This page records a search among 11 crystals of four elements for an elastic constant C12 of 166 GPa, within 5 GPa. Each candidate is calculated in turn with vdW-DF-C09 in SIESTA.

From earlier calculations, the following values of formation energy are available for the candidates:

```
candidate   structure  formation energy (eV/atom)
HfCdMoO6         P312                       −2.55
BaCd2TeC         P3m1                       −0.01
CsKCdSe2        P-4m2                       −0.76
ScAlIn2O6          R3                       −2.61
Ga2InSbAs2       P3m1                       −0.14
ScAlBi2O6          R3                       −2.31
GaSbTe2Se         R3m                       −0.24
InBSbP            R3m                        0.13
CdMoSiO6         P312                       −2.25
Li2ZnSnS4       I-42m                       −1.02
Li2SbPO6          R-3                       −1.87
```

Among crystals of four elements, a higher formation energy has mostly been found together with a lower elastic constant C12 in earlier results. The choice of the next candidate was guided by this. A first calculation for GaSbTe2Se yields 50 GPa. Since the value is too low, a lower formation energy is looked for. ScAlBi2O6 (−2.31 eV/atom) is chosen and gives 145 GPa. With the result below the target, ScAlIn2O6 is calculated next, as its formation energy of −2.61 eV/atom is lower. This yields 161 GPa. Since the result lies within the tolerance of the target, the search among the crystals is ended here, after three runs.